Goal: find among 12 point defects in crystals that contain titanium one with a change in volume per atom of 3.6 % within 0.2 %. Candidates are calculated one after another using PBE+D3(BJ) in VASP 6.6.1. Earlier calculations give the distance to the site's neighbours for every candidate. These values are listed here.

```
candidate   crystal structure                                                                defect  mean distance to neighbours (Å)
TiSnSe4                  P2/m                                            Bi-doped, cell of 24 atoms                           2.8608
Hf3TiSe8                 P2/m                                            As-doped, cell of 24 atoms                           2.6474
TiSnSe2S2                P3m1                                                               12.5% P                           2.5657
TiNbTe2Se2                 Pm                                             P-doped, cell of 24 atoms                           2.4206
TiPI                     P3m1                                             S-doped, cell of 27 atoms                           2.4220
TiPtSe4                 P-3m1                                             S-doped, cell of 24 atoms                           2.4390
TiS2                CdI2 type   P-doped, +1.5% biaxial strain in the (0001) plane, cell of 27 atoms                           2.4480
ZrTiSe4                  P2/m                     12.5% Bi, −1.5% biaxial strain in the (100) plane                           2.9760
TiVS4                   P-3m1  Ga-doped, −2.4% biaxial strain in the (0001) plane, cell of 24 atoms                           2.3873
TiSnS4                   P2/m                                            Ta-doped, cell of 24 atoms                           2.4636
TiPb2S6                 P-3m1                                                               4.17% N                           2.2787
ZrTiS4                  P-3m1                                            Br-doped, cell of 24 atoms                           2.7464
```

The search relies on earlier results for point defects in crystals that contain titanium. In these, the change in volume per atom is mostly larger where the distance to the site's neighbours is larger.

The search starts with P-doped TiNbTe2Se2, which gives -0.9 %. That is too low. Next comes a crystal with a larger distance to the site's neighbours: ZrTiSe4 with 12.5% Bi, at 2.9760 Å. It gives 3.6 %. This is the crystal the search was for. The search ends.